### Finding the biaxial strain in the (001) plane that gives Ba2TiSnO6 (P4/mmm) a chosen mean nearest-neighbour distance

The question is which biaxial strain in the (001) plane brings the mean nearest-neighbour distance of Ba2TiSnO6 (P4/mmm) to 2.1540 Å, within 0.0020 Å. Runs with rigid-ion Morse in LAMMPS 22 Jul 2025 are used to find it. Only the settings -1.6, -0.8, 0, +0.8 and +1.6 % are accessible in the calculations.

A first calculation is made at 0 %. It yields 2.1731 Å.
The last result was too high. The correction follows from the fact that stretching a crystal usually moves its atoms apart. The next run was made at -0.8 %. This gave 2.1647 Å.
A straight line through the last two runs reaches the target at about -1.82 %. The nearest available setting is -1.6 %, which gives 2.1537 Å.
The target was 2.1540 Å, and this result lies within the tolerance. The search therefore ends.